Matching a target volume per atom in GaAs (zinc blende) by varying the strain along [001] under uniaxial stress

The volume per atom of GaAs (zinc blende) is to be brought to 23.10 Å³, within 0.02 Å³. The required strain along [001] under uniaxial stress is found by runs with PBEsol, done in VASP. Only the settings 0, +1.5, +3 and +4.5 % are available for runs.

The starting point is 0 %. There, 22.67 Å³ is found.
The present value is too low. The side to search is set by a known relation: stretching a crystal usually gives it more volume. Accordingly +1.5 % is used. It yields 22.81 Å³.
From a linear estimate, the target is expected near +4.6 %. So +4.5 % is used, as the closest setting. The result is 23.09 Å³.
The target of 23.10 Å³ is therefore reached within the tolerance. The search stops here.